# Finding a match for a given volume per atom in crystals that contain zirconium

Task: find which of 11 crystals that contain zirconium has a volume per atom of 19.3 Å³, within 0.3 Å³. The volume per atom is calculated for one candidate at a time, with SCAN in VASP. Candidates and their known mean atomic mass:

| candidate | structure | mean atomic mass (u) |
|---|---|---|
| ZrPb3 | I4/mmm | 178 |
| ZrHf2NbO8 | Pmm2 | 56 |
| Zr3As4 | I-43d | 82 |
| MgZrN2 | R-3m | 36 |
| SrZrAl2O6 | I-42m | 33 |
| ZrHfSiGeO8 | I-4m2 | 42 |
| BaSrZrHfO6 | P2/m | 59 |
| LiZr | CsCl type | 49 |
| ZrN | rock salt | 53 |
| ZrNi2Sn | P6_3/mmc | 82 |
| ZrSi4C5 | P3m1 | 26 |

For crystals that contain zirconium, earlier results show a trend: those with a higher mean atomic mass mostly have a larger volume per atom. The search uses this.

Start: ZrHf2NbO8, with a volume per atom of 10.9 Å³.

The result is below target. We move to a higher mean atomic mass and pick Zr3As4 (82 u). Result: 19.2 Å³.

That matches the target of 19.3 Å³. This is the crystal sought.